## Data on Si2GeO6 (C222): band gap versus biaxial strain in the (100) plane

This section follows a search for the biaxial strain in the (100) plane that brings the band gap of Si2GeO6 (C222) to 6.568 eV, with a tolerance of 0.020 eV, based on HSE06@PBE runs in GPAW. The crystal structures used here had been relaxed beforehand with r2SCAN. Runs are available at 0, +1.2, +2.4 and +3.6 % and at no other settings, which means the setting in question can only be one of these.

Starting at +3.6 %, the calculation gives 6.189 eV. With the first run placed at an extreme setting and its result too low, the remaining choices all lay on one side of it. The search therefore continued with +2.4 %, and the result there was 6.387 eV.

A straight line through the last two runs reaches the target at about +1.3 %, so the nearest available setting, +1.2 %, is taken next and gives 6.554 eV. This satisfies the tolerance, and the search is complete.

Taken together, the runs described above are summarized below in the order of their execution.

| strain (%) | band gap (eV) |
|---|---|
| 3.6 | 6.189 |
| 2.4 | 6.387 |
| 1.2 | 6.554 |